Problem: at which strain along [001] under uniaxial stress does the density of AlFe3C (Pm-3m) reach 6.613 g/cm³, within 0.005 g/cm³? Calculations with PET-OMat-S in UPET answer this. At settings other than -0.75, 0, +0.75 and +1.5 %, no runs are possible.

A first calculation at 0 % yields 6.583 g/cm³.

The value so far is too low. Since stretching a crystal usually lowers its density, the next setting is -0.75 %, which gives 6.614 g/cm³.

The search therefore ends here, after two runs, with a result close enough to 6.613 g/cm³.

Exactly 6.613 g/cm³ would lie near -0.726 %, interpolated between the runs.